## Selection from films with (11-20) faces by electron affinity

Which of 13 films with (11-20) faces has an electron affinity of 1.014 eV, within 0.100 eV? The electron affinity is calculated with PBE0@PBE in GPAW 26.7.0, one candidate at a time. All structures were relaxed with PBE before these calculations. The table lists the band gap of the candidates, as obtained in earlier calculations.

| candidate | crystal structure | film | band gap (eV) |
|---|---|---|---|
| SnPbSeS(11-20) | R3m | 6.4 Å | 1.5 |
| Zn3TeSeS(11-20) | P3m1 | 6.1 Å | 3.5 |
| BN(11-20) | wurtzite | 12.8 Å | 6.2 |
| CdPbSeS(11-20) | R3m | 6.3 Å | 3.1 |
| GaInAsP(11-20) | P3m1 | 6.2 Å | 2.3 |
| K2Sn2SbAs(11-20) | P3m1 | 4.3 Å | 1.9 |
| Cs2O(11-20) | R-3m | 8.5 Å | 2.6 |
| Sr3Ge2PbCl12(11-20) | – | 8 Å, Ge at the surface | 5.3 |
| NaYF4(11-20) | R-3m | 3.9 Å | 9.4 |
| Li2ZnCdP2(11-20) | R3m | 8.4 Å | 2.5 |
| GaP(11-20) | R-3m | 3.9 Å | 2.1 |
| AlH3(11-20) | R-3c | 4.5 Å | 4.8 |
| LiTaO3(11-20) | R3c | 10.4 Å | 6.0 |

As a guide, earlier data on films with (11-20) faces show that the electron affinity is mostly smaller for those whose band gap is larger. The first candidate is Sr3Ge2PbCl12(11-20), with a calculated electron affinity of 2.411 eV. The result is too high. The next candidate, NaYF4(11-20), has a larger band gap (9.4 eV) and gives 1.104 eV. The search ends here, since this crystal meets the target within the tolerance.